WS2 (single layer): setting maximum zone-centre phonon frequency without LO shift by biaxial strain in its plane

Goal: find the biaxial strain in its plane at which the maximum zone-centre phonon frequency without LO shift of WS2 (single layer) reaches 433.2 cm⁻¹, within 0.8 cm⁻¹. Calculations with PBEsol in GPAW. The grid of settings is fixed at 0, +0.75, +1.5 and +3 %, so every run has to use one of these.

The starting run, at 0 %, yields 438.4 cm⁻¹. Starting at an end of the range gave a value that was too high. That leaves settings on one side only. The next run uses +0.75 % and gives 434.7 cm⁻¹.

Still short of the target. Further on, at +3 %: 422.9 cm⁻¹. +0.75 % and +3 % bracket the target. Run at +1.5 % gives 430.9 cm⁻¹. No setting meets the target. +0.75 % and +1.5 % are neighbours, and 433.2 cm⁻¹ lies between their results, but neither result is within tolerance. The closest is +0.75 % at 434.7 cm⁻¹. A straight line between the two results reaches 433.2 cm⁻¹ at about +1.05 %.